Calculations with PET-OMat-S in UPET were run one candidate at a time to find which of 11 crystals that contain lanthanum had an elastic constant C12 of 49 GPa, within 3 GPa.

For each candidate, the mean nearest-neighbour distance was available from previous calculations. These values are listed here.

```
candidate   structure  mean nearest-neighbour distance (Å)
LaCoPtSi2       I-4m2                                 2.57
LaSn3      Cu3Au type                                 3.41
LaYCo6Sn4      P6/mmm                                 2.66
LaLuAl2O6       P-3m1                                 1.95
La3Al      Cu3Au type                                 3.52
LaCu4Pd           R3m                                 2.65
LaSc2FeO6          R3                                 2.10
La2AlGaO6      P4/mmm                                 2.07
LaMgAg2       Heusler                                 3.14
LaCo2Si          R-3m                                 2.49
LaRu3Pb2       P6/mmm                                 2.85
```

Earlier results for crystals that contain lanthanum showed that those with a larger mean nearest-neighbour distance mostly had a lower elastic constant C12, and this guided the choice of candidates. The calculation for the first candidate, LaCoPtSi2, gave 57 GPa. Since the value was too high, the next candidate had a larger mean nearest-neighbour distance. This was LaYCo6Sn4, with a mean nearest-neighbour distance of 2.66 Å, and it gave 58 GPa. LaYCo6Sn4 did not follow the rule of thumb, and its result ended further from the target. The mean nearest-neighbour distance therefore did not fully decide the outcome, and we carried on. With the result too high, we chose LaMgAg2, whose mean nearest-neighbour distance of 3.14 Å was larger. Its calculation gave 48 GPa. This was the crystal in question, found after three runs.